This search covers 12 nitrogen-doped crystals. The target is a change in volume per atom of −1.490 %, within 0.100 %. We run GFN1-xTB in tblite for one candidate at a time.

For each candidate, the distance to the site's neighbours is known from earlier work. Here are the values.

```
candidate  crystal structure                                                               defect  mean distance to neighbours (Å)
TiC                 P6_3/mmc                                            N-doped, cell of 32 atoms                            2.057
WS2                 P6_3/mmc    N-doped, +2% biaxial strain in the (0001) plane, cell of 24 atoms                            2.014
WSeS                   P-3m1  N-doped, +1.5% biaxial strain in the (0001) plane, cell of 24 atoms                            2.014
TiO                    Pm-3m                                            N-doped, cell of 24 atoms                            1.975
SiC                 wurtzite  N-doped, +1.5% biaxial strain in the (0001) plane, cell of 36 atoms                            1.938
Al2AsP                  P3m1                                            N-doped, cell of 48 atoms                            2.092
W3MoS8                  Pmm2                                            N-doped, cell of 24 atoms                            2.004
Si7SnC8                   Cm                                            N-doped, cell of 32 atoms                            1.963
InAs                wurtzite                                            N-doped, cell of 36 atoms                            2.283
Al4SbAs2P              P-42m                                            N-doped, cell of 64 atoms                            2.024
Si7Ge                   R-3m  N-doped, +0.8% biaxial strain in the (0001) plane, cell of 32 atoms                            2.314
Si4SnC5                 P3m1                                            N-doped, cell of 30 atoms                            1.951
```

We use a trend from earlier results. In nitrogen-doped crystals, a larger distance to the site's neighbours usually comes with a smaller change in volume per atom. For N-doped Si4SnC5, the first candidate, the change in volume per atom is −0.747 %. Too high. We move to a larger distance to the site's neighbours and choose N-doped Al4SbAs2P, whose distance to the site's neighbours is 2.024 Å. The result is −1.508 %. This matches the target of −1.490 %. The search ends here.